Using VASP 6.6.1 and PBEsol, we sought the biaxial strain in the (001) plane at which the electronic permittivity of AlGa3P4 (Amm2) comes to 10.06, with a tolerance of 0.01. No setting other than -1.5, -0.75, 0, +0.75 and +1.5 % can be run.

The first run, at −1.5 %, gives 9.98. Since the first run was already at an end of the range and came out too low, all remaining settings lie on one side. 0 % is next and gives 10.04. From a straight line through the last two runs, the estimate is +0.50 %. The run at +0.75 %, nearest to it, gives 10.10. The target of 10.06 falls between the results for 0 % and +0.75 %, two adjacent settings, and neither result is within tolerance. So no setting fits. The closest is 0 % (10.04), and a straight line between the two meets the target at roughly +0.25 %.